Picking out one of the crystals that contain phosphorus by its density

The question is which of 8 crystals that contain phosphorus reaches a density of 4.090 g/cm³, give or take 0.060 g/cm³. Each candidate gets its own LDA calculation in VASP 6.6.1.

The table below gives the mean atomic mass for all candidates, known in advance.

| candidate | structure | mean atomic mass (u) |
|---|---|---|
| ZnSiP2 | I-42d | 38.9 |
| BaMgPF | P4/nmm | 52.9 |
| Ca3AsP | Pm-3m | 45.2 |
| CdSiP2 | I-42d | 50.6 |
| WP | Pnma | 107.4 |
| ZnSnP2 | I-42d | 61.5 |
| ZnGeP2 | I-42d | 50.0 |
| AlP | CsCl type | 29.0 |

Here's a helpful pattern: among crystals that contain phosphorus, the mean atomic mass and the density tend to rise together. A higher mean atomic mass mostly means a higher density. First up is Ca3AsP: 2.656 g/cm³. Too low. Next is BaMgPF, whose mean atomic mass is higher at 52.9 u, and it gives 4.195 g/cm³. The linear estimate from the last two results says mean atomic mass should be about 52.4 u. We take CdSiP2, with 50.6 u, the closest left, and get 4.106 g/cm³. That matches the target of 4.090 g/cm³ within the tolerance, so this crystal is the one we wanted.